Screening crystals of space group I4mm for a target minimum direct gap

Which of the 15 crystals of space group I4mm has a minimum direct gap of 3.11 eV, to within 0.10 eV? The minimum direct gap is calculated for one candidate at a time with LAK in VASP 6.6.1. These calculations start from structures that had already been relaxed with r2SCAN.

Each candidate's mean atomic mass has already been determined and is shown in the following table.

```
candidate    mean atomic mass (u)
Mg2SnSe2S                    59.6
W3MoO12                      52.5
Ge4PbTe2Se3                  99.0
TaSbO5                       54.7
ZrTiPb2O6                    64.9
HfMoO5                       50.6
Sr3HfTiO7                    50.1
HfTiN2O                      54.1
SnPb4Se2S3                  120.2
ZrWO5                        50.7
HfWO5                        63.2
Mg2ZrTiO6                    28.4
Ca3HfTiO7                    38.2
WSnO5                        54.6
ZrTiGe2O6                    38.0
```

Earlier results for crystals of space group I4mm show that those with a higher mean atomic mass mostly have a smaller minimum direct gap, and this guides the choice of the next candidate.

For the first candidate, Ca3HfTiO7, the result is 2.71 eV.

As the value falls short of the target, a crystal with a lower mean atomic mass is chosen next. This is Mg2ZrTiO6, at 28.4 u, and the result is 3.66 eV.

A straight line through the last two results puts the target at a mean atomic mass of about 34.1 u. Of the remaining candidates, ZrTiGe2O6 comes closest (38.0 u), and it gives 3.13 eV.

The value is close enough to 3.11 eV, so this is the crystal required.